The task is to find the share of P replaced by Ge at which PtSn3P2 (P1) has a density of states near the Fermi level of 0.225 states/eV per atom, to within 0.006 states/eV per atom. Calculations with PBEsol, performed in the unnamed plane-wave code, provide the answer. Only the settings 0, 8.33, 12.5 and 25 % can be used in the calculations.

We begin at 12.5 % and obtain 0.247 states/eV per atom. This lies above the target. A second run at 0 % is needed to establish the direction, and it gives 0.181 states/eV per atom. From the last two runs, a linear estimate gives about 8.3 %. The next run is made at 8.33 %, the setting closest to it, with the result 0.222 states/eV per atom. This result lies within the tolerance of the target, and the search ends here.